At which pressure does the volume per atom of Ni2Ge (P6_3/mmc) come to 11.47 Å³, within 0.03 Å³? Calculations with SevenNet-0, run in SevenNet, are used to find out. Calculations are available only at 0, 3, 6 and 9 GPa.

A first run at 9 GPa yields 11.31 Å³. At this stage the result is too low. It is known that pressure lowers the volume per atom, so the search moved to 6 GPa, which gave 11.47 Å³. The result is within the tolerance, and no further runs are needed.